The question here is at which pressure the band gap of H9C11O (P-1) reaches 1.94 eV, within 0.01 eV. I answer it with calculations using rVV10 in VASP. For reference, the settings that can be run are 0, 1, 2, 3 and 4 GPa. Values in between cannot be computed directly.

First run: at 0 GPa, the value is 1.96 eV. The value from the first run, taken at an end of the range, was too high. The settings left to try all lie on the same side of it. Of these, 1 GPa is next, with a result of 1.90 eV. The target of 1.94 eV sits between the results for 0 GPa and 1 GPa, two neighbouring settings, and neither result is close enough. So the search stops here without a match. The closest run is 0 GPa, which gives 1.96 eV. A straight line between the two results would cross the target at about 0.3 GPa.